The task is to find, among 13 crystals that contain cadmium, a crystal whose maximum zone-centre phonon frequency without LO shift is 318 cm⁻¹ to within 20 cm⁻¹. Candidates are computed one by one with PET-MAD-S 1.6 in UPET. From earlier calculations, the candidates have these values of mean nearest-neighbour distance:

```
candidate,structure,mean nearest-neighbour distance (Å)
ZnCd3SeS3,Pm,2.4531
ZnCd4S5,Imm2,2.4592
CdPbP2,R3m,2.5701
Be3Cd4Te6Se,Cm,2.5316
Cd6TeSe3S2,P3m1,2.6169
Cd2WGeO6,R3,2.0101
NaCd3,Cu3Au type,3.1791
K2ZnCdBi2,P-6m2,3.1235
BaCd2AsP,P4mm,2.7694
CdPbF4,P4/mmm,2.4024
Cd3HgO4,Pm-3m,2.3707
Hf3CdN4,Pm-3m,2.2825
BaLaCd10,Pmmm,3.0002
```

We choose with a rule drawn from earlier results for crystals that contain cadmium: a larger mean nearest-neighbour distance mostly means a lower maximum zone-centre phonon frequency without LO shift. Our first choice is Cd6TeSe3S2. Its maximum zone-centre phonon frequency without LO shift is 283 cm⁻¹. Too low. The next candidate, CdPbP2, has a smaller mean nearest-neighbour distance (2.5701 Å) and gives 287 cm⁻¹. That is too low, so next we take a crystal with a smaller mean nearest-neighbour distance: ZnCd4S5, whose mean nearest-neighbour distance is 2.4592 Å. It gives 311 cm⁻¹. So this crystal is the answer, matching 318 cm⁻¹ closely enough.